For Sr2SnO4 (I4/mmm) we seek the biaxial strain in the (001) plane that brings its density to 5.72 g/cm³, allowing a tolerance of 0.02 g/cm³. The calculations are run with rigid-ion Morse in LAMMPS 22 Jul 2025. We are restricted to the settings -2, -1, 0, +1 and +2 %, since runs are possible at these and at no others.

At 0 % the calculation gives 5.65 g/cm³.
Our value is too low at this stage. Since stretching a crystal usually lowers its density, the next setting to try is -1 %, and it gives 5.73 g/cm³.
The value is now close enough to 5.72 g/cm³, and no further runs are needed.